Using VASP 6.6.1 with PBEsol, we searched for the biaxial strain in the (001) plane that brought the density of Zr3Hf2O10 (I4/mmm) to 7.90 g/cm³, within a tolerance of 0.02 g/cm³. Only the settings -1, 0, +1 and +2 % were available for the calculations.

At 0 %, the initial run resulted in 8.16 g/cm³.

The value obtained so far was too high. Since stretching a crystal usually lowers its density, the search moved to +2 %, which gave 7.90 g/cm³. This met the target of 7.90 g/cm³ within the tolerance, completing the search after two runs.